A search of films with (10-10) faces for a prescribed ionisation energy

One of 11 films with (10-10) faces is to be identified whose ionisation energy comes to 5.347 eV, within 0.050 eV. The candidates are calculated in turn with PBE in PySCF 2.15.1. The crystal structures had previously been relaxed with PBEsol.

The following table lists the candidates together with their band gap, taken from earlier calculations.

```
candidate	crystal structure	film	band gap (eV)
Cd3Te2Se(10-10)	–	12 Å, Se at the surface	1.3
Zn3TeSe2(10-10)	–	10 Å, Te at the surface	1.2
GaP(10-10)	wurtzite	10.0 Å	1.5
BP(10-10)	wurtzite	11.0 Å	0.6
AlN(10-10)	wurtzite	16.2 Å	2.9
ZnSe(10-10)	–	10 Å, Se at the surface	1.8
Sn3Te2Se(10-10)	P-3m1	7.6 Å	0.4
CdTe(10-10)	–	12 Å, Te at the surface	1.4
Cd3Te2S(10-10)	–	12 Å, S at the surface	1.1
GaSb(10-10)	–	11 Å, Sb at the surface	0.4
K2HgAs(10-10)	P6_3/mmc	9.0 Å	0.2
```

Among films with (10-10) faces, a larger band gap has mostly gone with a higher ionisation energy in earlier results, and the choice is made accordingly.

The search begins with Sn3Te2Se(10-10). Its ionisation energy is 4.465 eV. Being below the target, the result points to a crystal with a larger band gap. For Zn3TeSe2(10-10), with 1.2 eV, the calculation gives 4.750 eV. A straight line through the two latest results reaches the target at a band gap near 2.9 eV. With 2.9 eV, AlN(10-10) is the nearest remaining candidate and gives 5.608 eV. This is too high, so a crystal with a smaller band gap is taken next: ZnSe(10-10), with a band gap of 1.8 eV. It gives 5.542 eV. Too high a result calls for a smaller band gap. The candidate GaP(10-10), at 1.5 eV, gives 5.336 eV. Since this crystal matches the target of 5.347 eV, the search concludes with it.